The biaxial strain in the (001) plane at which ZrHfO4 (Pc) reaches a target maximum zone-centre phonon frequency without LO shift

We determine the biaxial strain in the (001) plane for which the maximum zone-centre phonon frequency without LO shift of ZrHfO4 (Pc) equals 733.41 cm⁻¹ within 2.00 cm⁻¹, and we do so by running PET-OMAD-S calculations in UPET 0.3.1. We can only run the calculations at -2.4, -1.6, -0.8 and 0 %.

The search starts at 0 %, where the result is 707.42 cm⁻¹. I start at one end of the range, and the result falls short. This leaves settings on one side only. With −0.8 %, the value becomes 721.85 cm⁻¹. Drawing a straight line through the last two results, we place the target at about −1.44 %. At −1.6 %, the nearest setting we can use, the result is 729.02 cm⁻¹. A straight line through the last two runs reaches the target at about −2.09 %. The nearest available setting is −2.4 %, which gives 736.72 cm⁻¹. The search ends here without a setting that works. Between −2.4 % and −1.6 % the result crosses 733.41 cm⁻¹, but both values fall outside the tolerance. Of the two, −2.4 % comes closest with 736.72 cm⁻¹. A straight line between them hits the target at roughly −2.06 %.